To find out at which share of Mo replaced by Ta the Poisson's ratio of Mo (bcc) equals 0.4276 within 0.0050, a series of PET-OMAD-S runs was made in UPET. We only have calculations at 0, 25, 50, 75 and 100 %, so those are the settings to choose from.

The search begins at 50 %, with a result of 0.3856. The target is higher than that, but one point isn't enough to know which way to go. A run at 75 % gives 0.4156. Still short of the target, though moving the right way. Going on to 100 % gives 0.4307. That is within the tolerance, so the search stops here. Between the runs, an interpolated estimate for exactly 0.4276 is about 94.9 %.